Identifying a crystal with the required band gap from among crystals that contain aluminium

We require a crystal, from 14 crystals that contain aluminium, whose band gap is 1.71 eV (tolerance 0.10 eV). Each candidate is calculated in turn with Quantum ESPRESSO at the PBE level. Values of volume per atom from earlier calculations are available for all candidates and are given here.

\begin{tabular}{lr}
\hline
candidate & volume per atom (Å³) \\
\hline
Al3BiO6 (R3) & 10.33 \\
YAlN2 (R3m) & 14.45 \\
Al7Sb4P3 (C2) & 25.67 \\
AlGa (R-3m) & 17.43 \\
AlIn2As2N (Imm2) & 21.89 \\
GaAl3N4 (Pm-3m) & 8.78 \\
TiTaAlMo (F-43m) & 16.47 \\
AlCoAg (I4mm) & 13.99 \\
LuYAl2O6 (P4/mmm) & 10.04 \\
Mo2AlC (P-6m2) & 13.18 \\
TaAlO4 (Pbcn) & 10.22 \\
Al3BN4 (P-43m) & 9.39 \\
ScAlGaN3 (P3m1) & 9.92 \\
Al3SbAs2P2 (Fmm2) & 24.26 \\
\hline
\end{tabular}

In crystals that contain aluminium, earlier calculations show the band gap tending to be smaller when the volume per atom is larger. Candidates are chosen with this in mind.

AlCoAg was calculated first and gives 0.00 eV. This is below the target, so a crystal with a smaller volume per atom was chosen next: GaAl3N4, whose volume per atom is 8.78 Å³. It gives 1.74 eV. This crystal meets the requirement, and no further candidates need checking.